The aim was to find which of 8 crystals that contain nitrogen had a minimum direct gap of 0.88 eV, within 0.10 eV. The minimum direct gap was calculated for one candidate at a time with PBEsol in ABINIT 10.8.3. Known values of the mean atomic mass for the candidates were as follows.

| candidate | structure | mean atomic mass (u) |
|---|---|---|
| ZrGe2N4 | R3m | 41.79 |
| BC2N | Pmm2 | 12.21 |
| YSc2GaN4 | Cmmm | 38.07 |
| Y3ScGa4In4N12 | P3m1 | 50.75 |
| Al2GaBN4 | P3m1 | 23.82 |
| GaInN2 | Pm | 53.14 |
| Mg3H3N | Pm-3m | 12.85 |
| AlIn3N4 | R-3m | 53.43 |

Among crystals that contain nitrogen, a higher mean atomic mass had mostly gone with a smaller minimum direct gap in earlier results. The search used this as a guide, within crystals that contain nitrogen only.

The first calculation, for Mg3H3N, returned 3.48 eV.

Since the value exceeded the target, Y3ScGa4In4N12 was chosen for its higher mean atomic mass of 50.75 u. Its result was 1.38 eV.

Too high. A higher mean atomic mass was sought, and AlIn3N4, at 53.43 u, gave 0.85 eV.

This crystal met the target, so the search stopped here.